Here we search for the pressure that gives CaCO3 (R-3c) a mean nearest-neighbour distance of 1.498 Å, within 0.001 Å, using r2SCAN in GPAW 26.7.0. The choice is limited to 0, 2.5, 5 and 7.5 GPa, the only settings at which runs can be made.

The first run, at 0 GPa, gives 1.502 Å. So far the result is too high. We know that pressure usually brings the atoms closer together, so we move to 2.5 GPa and get 1.495 Å. The target of 1.498 Å lies between the results for 0 GPa and 2.5 GPa, yet both miss the tolerance. We therefore report 2.5 GPa, the closer one, with 1.495 Å. Drawing a line between the two results, we would reach the target near 1.4 GPa.